**Search for a given bulk modulus among crystals that contain phosphorus**

This entry seeks, among 11 crystals that contain phosphorus, one with a bulk modulus of 45 GPa, within 4 GPa. The bulk modulus is calculated for one candidate at a time with PET-OMat-S in UPET.

Known values of the mean nearest-neighbour distance from earlier calculations are collected for all candidates here.

| candidate | mean nearest-neighbour distance (Å) |
|---|---|
| Al2PN (R-3m) | 2.23 |
| AlGaPN (Pmc2_1) | 2.07 |
| Al2BAsP2 (I-4m2) | 2.25 |
| Ni2Sb2PCl (P2_1) | 2.39 |
| InCuPI (I2_12_12_1) | 2.46 |
| Ga6In6Sb2AsP9 (Pm) | 2.48 |
| Al6P5N (P31m) | 2.19 |
| La2PN (P4/mmm) | 2.87 |
| GaTlAsP (P3m1) | 2.53 |
| In3Sb2P (Imm2) | 2.69 |
| Ta4Nb4P3C5 (Cm) | 2.31 |

For crystals that contain phosphorus, earlier results show that the bulk modulus is mostly lower where the mean nearest-neighbour distance is larger. This rule guides which candidate comes next.

A first calculation, for AlGaPN, yields 114 GPa.

Since the result exceeds the target, Ni2Sb2PCl follows, its mean nearest-neighbour distance being larger at 2.39 Å. The result is 80 GPa.

A straight line through the last two results puts the target at a mean nearest-neighbour distance of about 2.72 Å. Of the remaining candidates, In3Sb2P comes nearest (2.69 Å) and gives 43 GPa.

In3Sb2P meets the target with 43 GPa, after three runs.